Aim: find among 12 crystals that contain rubidium one whose band gap is 5.03 eV, within 0.30 eV. Candidates are run one by one with HSE06 in the unnamed code. Before these calculations, all structures were relaxed with PBEsol.

Below, for each candidate, is its mean atomic mass, which is known beforehand.

| candidate | mean atomic mass (u) |
|---|---|
| RbCOF3 (P2_1/c) | 28.41 |
| RbKCuBr4 (I-4m2) | 72.53 |
| Rb2Ag2SiGeO6 (C2) | 48.62 |
| RbTlTe (Pnma) | 139.15 |
| RbCdF3 (cubic perovskite) | 50.97 |
| RbZr2FeO6 (Amm2) | 41.98 |
| CsRbPb2Br6 (Pmn2_1) | 111.22 |
| RbGeI3 (cubic perovskite) | 107.76 |
| RbInTe2 (I4/mcm) | 113.87 |
| Cs3Rb3IBr2Cl3 (Cmm2) | 87.35 |
| CsRbPb2Cl6 (Pmn2_1) | 84.55 |
| RbMgF3 (cubic perovskite) | 33.35 |

Earlier results for crystals that contain rubidium show that those with a higher mean atomic mass mostly have a smaller band gap, which guides the choice here.

Starting with RbKCuBr4: 1.82 eV. That is too low, so a crystal with a lower mean atomic mass is next: RbCOF3, whose mean atomic mass is 28.41 u. It gives 8.21 eV. Linear estimate from the last two results: a mean atomic mass of about 50.37 u. The closest remaining candidate is RbCdF3, at 50.97 u, which gives 5.23 eV. This crystal is the one sought, and the search ends.